## A search among crystals of space group C2 for a prescribed minimum direct gap

Among 14 crystals of space group C2, a crystal is sought whose minimum direct gap equals 3.41 eV to within 0.20 eV. Candidates are calculated one after the other with r2SCAN in VASP.

The volume per atom of each candidate is known from earlier calculations and is listed below.

```
candidate	volume per atom (Å³)
MgZn2CdSi2O8	12.0
Al3GaFe2	12.5
SiGe3O8	14.5
In5As2P3	26.8
Si3SnO8	15.1
AlIn3Sb2As2	30.1
Al3GaOs2	13.9
TiSiO4	17.5
B3AsO6	10.7
AlInHgTe2S2	29.8
LaTa2AlS8	23.0
SnC3O8	9.4
Al8Sb4As3P	25.6
K2GePbO4	17.6
```

Earlier results for crystals of space group C2 show that those with a larger volume per atom mostly have a smaller minimum direct gap. This guides the choice of candidates.

A first calculation for Si3SnO8 yields 4.25 eV. The result lies above the target. Moving to a larger volume per atom, the next candidate is K2GePbO4, at 17.6 Å³, and it gives 3.43 eV. This crystal is therefore the one sought, and the search ends.